The question is at which strain along [010] under uniaxial stress the mean nearest-neighbour distance of ZrHfTi2O8 (C222) reaches 1.988 Å, within 0.001 Å. I answered it with calculations using r2SCAN in VASP. The available runs are at -3, -1.5, 0, +1.5 and +3 %, and computing at any other setting was not possible.

At 0 %, the first calculation comes out at 1.985 Å.

The value so far is too low. Since stretching a crystal usually moves its atoms apart, the next setting to try is +1.5 %, which gave 1.988 Å.

That is within tolerance of the target, so the search stops here.